## The share of Zr replaced by Ti required for a given lattice parameter a of Zr3HfO8 (I-42m)

For Zr3HfO8 (I-42m), the share of Zr replaced by Ti is sought at which the lattice parameter a equals 4.83 Å, within 0.01 Å. Calculations with PBEsol, carried out in VASP, provide the answer. Calculations can be performed only at the following settings: 0, 33.3, 66.7 and 100 %.

At 66.7 %, the starting point, the result is 4.94 Å.

As the result is too high and its dependence on the setting is not yet known, a second run is carried out at 100 %. The value obtained is 4.83 Å.

It agrees with the target of 4.83 Å within the tolerance, which concludes the search.